Searching crystals of space group R-3m for a chosen minimum direct gap

Our goal is a minimum direct gap of 1.99 eV, within 0.07 eV, among 8 crystals of space group R-3m. We compute the minimum direct gap of one candidate after another with RPBE in VASP 6.6.1. The structures come from an earlier relaxation with PBE. For each candidate, the table gives the known mean atomic mass.

| candidate | mean atomic mass (u) |
|---|---|
| Al4C3 | 20.6 |
| Pb2TeSe | 155.2 |
| SrCaBr4 | 74.6 |
| SiGe5N8 | 35.9 |
| Rb3Au3Sb2 | 136.4 |
| K3Au3Sb2 | 119.0 |
| InCuO2 | 52.6 |
| B4C3 | 11.3 |

For crystals of space group R-3m, earlier results link a higher mean atomic mass to a smaller minimum direct gap in most cases. We let this steer the search.

We start with B4C3, whose minimum direct gap comes out at 2.37 eV.

That is too high, so we turn to a crystal with a higher mean atomic mass: Al4C3, with 20.6 u. It gives 2.00 eV.

This crystal meets the requirement, and we end the search.